**Finding the share of Al replaced by B that gives AlN (wurtzite) the wanted density**

For AlN (wurtzite), I'm looking for the share of Al replaced by B that gives a density of 3.29 g/cm³ ± 0.01 g/cm³, using PBEsol in Quantum ESPRESSO. For this check, the available settings are 0, 25, 50, 75 and 100 %, so the answer has to come from one of those.

First run at 50 %: 3.37 g/cm³. The value is above the target, but one run says nothing about the slope. A second run at 100 % gives 3.50 g/cm³. A straight line through the last two runs reaches the target at about 19 %. The nearest available setting is 25 %, which gives 3.29 g/cm³. This one is inside the tolerance, and the search ends with three runs.